The task is to find a crystal with a density of states near the Fermi level of 1.9 states/eV per atom, within 0.1 states/eV per atom. There are 15 films that contain rhodium to choose from. We calculate them one by one with PBE in VASP 6.6.1.

The mean nearest-neighbour distance of every candidate is known from earlier calculations. Here they are.

```
candidate       crystal structure                     film  mean nearest-neighbour distance (Å)
RhIrO4(100)                  Cmmm                    9.6 Å                                 1.96
Al3NiRhIr(110)               P4mm                    4.2 Å                                 2.52
FeRh(110)               CsCl type                    8.5 Å                                 2.56
Pt2Rh3(111)                     –  11 Å, Pt at the surface                                 2.67
Ni2Rh3(100)                  C2/m                    7.5 Å                                 2.54
HfRh3(111)             Cu3Au type                    9.1 Å                                 2.70
Al2PtRh(110)               P4/mmm                    6.6 Å                                 2.58
AlAgRhRu(110)               F-43m                    8.7 Å                                 2.60
Rh3Ir2(111)                     –  11 Å, Ir at the surface                                 2.68
Fe2CoRh(001)                 Cmcm                    8.3 Å                                 2.46
Al2NiRh(110)               P4/mmm                    6.3 Å                                 2.50
Rh3Ge2As(001)                   –  10 Å, As at the surface                                 2.48
Pt2Rh(0001)             CdI2 type                   20.4 Å                                 2.74
Nb2Rh3Ir3(111)                  –   9 Å, Rh at the surface                                 2.64
Al3Rh(110)                 P4/mmm                    8.1 Å                                 2.62
```

For films that contain rhodium, earlier results link mean nearest-neighbour distance and density of states near the Fermi level. Where the mean nearest-neighbour distance is larger, the density of states near the Fermi level is mostly higher too. This helps us pick candidates. We begin with HfRh3(111) and obtain 1.0 states/eV per atom. This is too low. So we pick a crystal with a larger mean nearest-neighbour distance: Pt2Rh(0001), with 2.74 Å. It gives 2.0 states/eV per atom. The result for Pt2Rh(0001), 2.0 states/eV per atom, lies within the tolerance. We stop after two runs.